This section describes a search among 12 crystals that contain nickel for a longitudinal speed of sound of 5.3 km/s, with a tolerance of 0.1 km/s. Calculations are performed with PET-OMat-S in UPET, one candidate at a time. The candidates are listed below together with their mean atomic mass, which is known beforehand.

| candidate | structure | mean atomic mass (u) |
|---|---|---|
| CdNiSn2 | P-3m1 | 102.1 |
| Fe2CoNiB4 | Pm | 34.1 |
| HfNiSiGe | P2_1/m | 84.5 |
| ZrMnNi2 | Amm2 | 65.9 |
| NiMoO4 | Cmcm | 36.4 |
| NiF2 | rutile | 32.2 |
| AlNi2As | Pmn2_1 | 54.8 |
| In4Ni5Sn | Cm | 87.1 |
| NiCuTeSe | R3m | 82.2 |
| Ti4Ni3PtSi4 | P-43m | 56.2 |
| Ta8Ni3Pt | P422 | 151.6 |
| Ni2AuSn | Cmcm | 108.3 |

The choice of candidates is guided by earlier results for crystals that contain nickel, in which a higher mean atomic mass mostly goes with a lower longitudinal speed of sound.

As the first candidate, Ni2AuSn is calculated, and its longitudinal speed of sound comes out as 3.9 km/s. This result is below the target, so a crystal with a lower mean atomic mass is taken next: ZrMnNi2, whose mean atomic mass is 65.9 u. It gives 4.9 km/s. From the last two results, a linear estimate points to a mean atomic mass of roughly 48.9 u. Among those left, AlNi2As is closest with 54.8 u. It returns 5.2 km/s. The search ends here, since this crystal reaches the target of 5.3 km/s within the tolerance after three runs.